This protocol describes a search through 12 films with (001) faces for an ionisation energy of 5.090 eV, within 0.100 eV. The candidates are calculated one by one with VASP 6.6.1 at the PBE level.

For each candidate, the band gap is known from previous calculations, as listed here.

\begin{tabular}{lrrr}
\hline
candidate & crystal structure & film & band gap (eV) \\
\hline
ZnS2(001) & Pa-3 & 9.0 Å & 1.3 \\
Ga2Ge2O7(001) & C2/c & 9.3 Å & 2.8 \\
NbNO(001) & P2\_1/c & 7.7 Å & 1.7 \\
LuTaO4(001) & P2/c & 7.9 Å & 3.2 \\
LiH(001) & rock salt & 4.0 Å & 2.3 \\
BaWO4(001) & I4\_1/a & 12.9 Å & 4.5 \\
CeO2(001) & I4\_1/amd & 5.9 Å & 1.3 \\
HfO2(001) & P2\_1/c & 5.2 Å & 4.3 \\
MgTiO3(001) & C2/m & 11.8 Å & 2.4 \\
Ag2SO4(001) & Fddd & 12.3 Å & 1.4 \\
MgC2(001) & I4/mmm & 11.3 Å & 2.4 \\
Sc2InN3(001) & Immm & 19.4 Å & 0.5 \\
\hline
\end{tabular}

Among films with (001) faces, a larger band gap mostly goes with a higher ionisation energy, as earlier results show. We use this to choose which candidate to calculate.

Run 1: Ga2Ge2O7(001), which gives 7.354 eV.

Too high. The next candidate should have a smaller band gap, so we take Sc2InN3(001), whose band gap is 0.5 eV. Result: 3.732 eV.

A straight line through the last two results puts the target at a band gap of about 1.4 eV. Of the remaining candidates, Ag2SO4(001) (1.4 eV) comes nearest. It gives 6.252 eV.

The value exceeds the target. A candidate with a smaller band gap is ZnS2(001) (1.3 eV), and its result is 5.155 eV.

That meets the target of 5.090 eV, so the search stops with this crystal.